This section seeks the share of Se replaced by Te for which MgSe (rock salt) attains a volume per atom of 21.8 Å³, allowing a deviation of 0.3 Å³. The volume per atom is calculated with PET-OMat-S using UPET. Runs were possible at 0, 16.7, 66.7, 83.3 and 100 % only, and the discussion below is confined to these settings.

A first run is made at 66.7 %, yielding 24.7 Å³. This value is above the target, and a single run does not reveal in which direction the setting should change. A second calculation is therefore made at 0 %, giving 20.9 Å³.

A straight line through the last two results reaches the target at about 16 %. The nearest available setting is 16.7 %, which gives 21.9 Å³. The deviation from the target is within the tolerance. The search is accordingly complete after three runs.